### Rb6BiAs (P4/mmm): adjusting pressure to reach a set mean nearest-neighbour distance

This search aimed to find the pressure that brings the mean nearest-neighbour distance of Rb6BiAs (P4/mmm) to 3.5963 Å, within 0.0200 Å. All runs used PBE in VASP. The possible settings were 0, 1.5, 3, 4.5 and 6 GPa, and runs were restricted to these.

The search began at 1.5 GPa. The result was 3.6809 Å. Because pressure usually brings the atoms closer together and the last result was too high, the next setting followed directly: 3 GPa. Its run gave 3.5864 Å. With that, the target was met and the search was closed. Interpolating between the runs put the exact value of 3.5963 Å at about 2.84 GPa.